### SnSe (single layer): setting the minimum direct gap by biaxial strain in its plane

The aim is to find the biaxial strain in its plane at which the minimum direct gap of SnSe (single layer) reaches 0.77 eV, to within 0.01 eV. Calculations with WC in Quantum ESPRESSO are used for this. Before the calculations, the structures were relaxed using PBE. The choice of setting is confined to -0.75, 0, +0.75 and +1.5 %.

The search starts at 0 %, which gives 0.73 eV. This lies below the target, and one point gives no direction. A second run at -0.75 % returns 0.68 eV. Drawing a straight line through the last two results gives about +0.60 %, so the next run is at +0.75 %, the nearest setting. It gives 0.77 eV. This is within the tolerance, so the search ends.